Among 12 films with (11-20) faces, we want one with an electron affinity of 4.38 eV, give or take 0.10 eV. The calculations use PBEsol in GPAW 26.7.0 and treat one candidate per run. The table below lists the band gap of every candidate, as known from earlier calculations.

```
candidate            crystal structure                    film  band gap (eV)
AlGaInAs3(11-20)                  P3m1                   8.2 Å            1.0
ScInPN(11-20)                      R3m                   3.8 Å            1.9
GaAs(11-20)                   wurtzite                  10.0 Å            1.2
Ga2In2SbAsP2(11-20)                  –  8 Å, Sb at the surface            1.3
NaScO2(11-20)                     R-3m                   7.9 Å            3.0
Cs2SnF6(11-20)                   P-3m1                   6.3 Å            5.5
Cs2NaBr3(11-20)                  P-3m1                   7.1 Å            3.7
MgCdSe2(11-20)                    P3m1                  10.7 Å            1.9
Y3Al3S2O7(11-20)                     –   8 Å, S at the surface            3.0
In2AsP(11-20)                     P3m1                   4.2 Å            1.8
Al2SbP(11-20)                      R3m                   8.2 Å            0.8
SrPbF4(11-20)                     R-3m                   6.2 Å            4.3
```

In earlier results for films with (11-20) faces, the electron affinity has mostly been smaller where the band gap is larger, so the band gap serves as a guide for picking candidates.

1. First up is In2AsP(11-20), with a result of 3.63 eV.
2. Since the value is too low, we pick Al2SbP(11-20), whose band gap is smaller at 0.8 eV. The calculation gives 4.33 eV.

Its result is within the tolerance, so the search stops here with this crystal as the answer.